**Target longitudinal speed of sound: a search through crystals of space group Immm**

Aim of this series: pick out, from 11 crystals of space group Immm, a crystal with a longitudinal speed of sound of 9.8 km/s within 0.2 km/s, calculating one candidate at a time with MACE-MPA-0 in MACE 0.3.16.

Known from previous calculations, the mean nearest-neighbour distance of the candidates was as follows.

| candidate | mean nearest-neighbour distance (Å) |
|---|---|
| Mn3Ga4 | 2.54 |
| TiSi2GeO8 | 1.83 |
| Ti4VCN4 | 2.09 |
| MnFeNi5Pd | 2.57 |
| YScB4 | 2.10 |
| CaS2 | 2.38 |
| Hf2TeN2 | 2.28 |
| Mn2Ni5 | 2.50 |
| Co2Ni3Si10 | 2.32 |
| CoPt2Si6 | 2.38 |
| ZrHf4N5 | 2.25 |

Guide for the choice: in earlier results for crystals of space group Immm, those with a larger mean nearest-neighbour distance mostly had a lower longitudinal speed of sound.

1. Run 1 was on MnFeNi5Pd. The longitudinal speed of sound came to 6.0 km/s.
2. Too low, so a crystal with a smaller mean nearest-neighbour distance was taken next: ZrHf4N5 (mean nearest-neighbour distance 2.25 Å). It gave 6.0 km/s.
3. The last result was below the target. Next was TiSi2GeO8, chosen for its smaller mean nearest-neighbour distance of 1.83 Å, and it gave 9.9 km/s.

The value fell within the tolerance, so the search ended with this crystal.